At which biaxial strain in the (001) plane does the Fermi velocity of ScZrTaV (Pmm2) come to 3.219 ×10⁵ m/s, within 0.010 ×10⁵ m/s? Calculations with r2SCAN in Quantum ESPRESSO 7.5 are used to answer this. Structural relaxation preceded these calculations and was carried out with PBEsol. Runs can be performed at 0, +0.75, +1.5 and +2.25 %, and at no other setting.

Starting at 0 %, the calculation returns 3.294 ×10⁵ m/s. The first run used the extreme setting at one end of the available range, and its value was already too high. Only settings on one side of it could therefore bring the value down, and the next run used +0.75 %, which gave 3.246 ×10⁵ m/s. A straight line through the last two runs reaches the target at about +1.17 %. The nearest available setting is +1.5 %, which gives 3.193 ×10⁵ m/s. The search ends without a match. The settings +0.75 % and +1.5 % are adjacent, and their results bracket the target of 3.219 ×10⁵ m/s, yet both fall outside the tolerance. The closest result, 3.193 ×10⁵ m/s, belongs to +1.5 %. A straight line between the two results meets the target at approximately +1.13 %.

The runs described above are given in the table below in chronological order.

| strain (%) | mean Fermi velocity (×10⁵ m/s) |
|---|---|
| 0 | 3.294 |
| 0.75 | 3.246 |
| 1.5 | 3.193 |